Here we look for a biaxial strain in the (0001) plane that brings the mean nearest-neighbour distance of MgTi2NiO6 (R3) to 1.8909 Å. The tolerance is 0.0010 Å. The runs use PBEsol in Quantum ESPRESSO 7.5. Pick from -1, 0, +1 and +2 %. Those are the only settings we can run.

We start at +2 %. The result is 1.9169 Å. With the value too high, we look to what we know: stretching a crystal usually moves its atoms apart. This points to +1 %, which gives 1.9081 Å. A straight line through the last two points meets the target at roughly -1.0 %. So we try -1 % next. The result is 1.8913 Å. This is close enough to the target of 1.8909 Å, and we stop after three runs.